Which of 12 crystals that contain beryllium has a minimum direct gap of 4.2 eV, within 0.2 eV? The minimum direct gap is calculated with PBEsol in Quantum ESPRESSO 7.5, one candidate at a time. Known values of volume per atom from earlier calculations:

```
candidate	structure	volume per atom (Å³)
BeMoO4	F-43m	19.7
CsBe2BO3F2	R32	13.5
Na2BeO2	I4/mmm	12.9
ZnBe2F6	C222	15.0
BeCd3SeS3	R3m	22.4
Zn2BeS3	P3m1	17.5
ZnBeS2	P3m1	16.7
Zn3BeTe4	P3m1	26.5
BeF2	P6_222	12.3
LiBeAs	P4/nmm	14.1
Li2BeSiO4	Pc	8.8
BeO	wurtzite	6.9
```

Earlier results for crystals that contain beryllium show that those with a larger volume per atom mostly have lower values of minimum direct gap. This guides the choice.

First comes ZnBe2F6, which gives 6.0 eV. The value is too high, so BeMoO4 is tried next for its larger volume per atom of 19.7 Å³. It gives 4.3 eV. This crystal is the one looked for, found after two runs.